# What biaxial strain in the (001) plane gives ZrHf2TiN4 (Cm) the volume per atom we are after

We set out to find which biaxial strain in the (001) plane gives ZrHf2TiN4 (Cm) a volume per atom of 10.828 Å³, within 0.050 Å³, by calculating with PET-MAD-S 1.6 in UPET. The choice is limited, as the calculations can be carried out only at -3, -1.5, 0, +1.5 and +3 %.

The opening run is made at 0 % and returns 11.289 Å³. At this point the value is too high. It is well established that stretching a crystal usually gives it more volume, so −3 % is the sensible next step. It gives 10.852 Å³. That is within the tolerance, so the search stops here.